Target: a density of 6.08 g/cm³, within 0.09 g/cm³, among 15 crystals of space group R-3m that contain oxygen. Candidates are calculated one at a time with vdW-DF-cx in SIESTA 5.4.2.

For each candidate the mean atomic mass is known in advance:

| candidate | mean atomic mass (u) |
|---|---|
| PdRhO2 | 60 |
| LiCoO2 | 24 |
| Li2TaCo3O8 | 36 |
| Ca2O | 32 |
| Ba2CuO2F | 65 |
| LiGaO2 | 27 |
| AlCuO2 | 31 |
| Li2Co3SbO8 | 31 |
| InAgO2 | 64 |
| Mg3Zn2O5 | 28 |
| MgZnO2 | 30 |
| GaCuO2 | 41 |
| Cu3AgO2 | 55 |
| CoCuO2 | 39 |
| InCuO2 | 53 |

Among crystals of space group R-3m that contain oxygen, a higher mean atomic mass mostly goes with a higher density, according to earlier results. The search uses this.

Candidate 1, Mg3Zn2O5: density 4.85 g/cm³. That is too low. Next comes a crystal with a higher mean atomic mass: GaCuO2, at 41 u. It gives 6.14 g/cm³. This meets the target. Result: GaCuO2, 6.14 g/cm³, after two runs.